**Target band gap: candidates among crystals that contain cadmium**

The task is to find a band gap of 0.291 eV, within 0.050 eV, among 11 crystals that contain cadmium. Candidates are calculated one at a time using PBE in GPAW. For each candidate, the formation energy is known from earlier calculations and is shown below.

| candidate | structure | formation energy (eV/atom) |
|---|---|---|
| CdMoSnO6 | P312 | -1.559 |
| CdAg2 | Immm | -0.056 |
| Cr2CdS4 | spinel | -0.730 |
| Cd2PCl | P3m1 | -0.408 |
| Cd3CoSe2S2 | Amm2 | -0.451 |
| Mg2CdSnO4 | P4mm | -1.592 |
| Zn3Cd5SeS7 | P3m1 | -0.677 |
| Al2CdPd | Heusler | -0.156 |
| Cd2AsCl | R-3m | -0.361 |
| CdPb2Te2Se | P3m1 | -0.342 |
| InCd2SbS4Br2 | Cm | -0.589 |

Candidates are chosen using a trend seen in earlier results for crystals that contain cadmium. Those with a higher formation energy mostly show a smaller band gap.

First, Cd2AsCl: the result is 0.000 eV.

Too low. The next choice is InCd2SbS4Br2, whose formation energy of -0.589 eV/atom is lower, and its result is 1.311 eV.

Linear estimate from the last two results: a formation energy of about -0.412 eV/atom. The nearest remaining candidate, Cd2PCl at -0.408 eV/atom, gives 0.000 eV.

A straight line through the last two results puts the target at a formation energy of about -0.448 eV/atom. Of the remaining candidates, Cd3CoSe2S2 comes nearest (-0.451 eV/atom), and it gives 0.310 eV.

With this, the crystal that was looked for is found.